Calculations (PBEsol, Quantum ESPRESSO 7.5) are used to find at which biaxial strain in the (001) plane the volume per atom of WSnO5 (Pmc2_1) equals 13.40 Å³, to within 0.02 Å³. The available settings are limited to -1.5, -0.75, 0, +0.75 and +1.5 %.

Starting at 0 %, a value of 13.17 Å³ is found. Result so far: too low. It is known that stretching a crystal usually gives it more volume. Accordingly, +0.75 % was run next and gave 13.29 Å³. The last two runs, joined by a straight line, put the target near +1.44 %. At +1.5 %, the nearest available setting, 13.41 Å³ is obtained. This meets the target of 13.40 Å³ within the tolerance. No further runs were made.